**A search for a target mean nearest-neighbour distance of Sr3Hf2O7 (I4/mmm) by adjusting the pressure**

Calculations with PET-MAD-S 1.6 in UPET are used to find the pressure at which Sr3Hf2O7 (I4/mmm) has a mean nearest-neighbour distance of 2.152 Å, to within 0.002 Å. The choice is limited to 0, 2.5, 5, 7.5 and 10 GPa, because runs were possible only at these settings.

Starting at 0 GPa gives a value of 2.187 Å. Up to this point the value was too high. It is known that pressure usually brings the atoms closer together, so the search moved to 2.5 GPa and obtained 2.175 Å. A linear estimate from the last two runs puts the target at about 7.3 GPa, so the next run is at 7.5 GPa, the nearest setting available. It gives 2.152 Å. This is within the tolerance, so the search ended after three runs.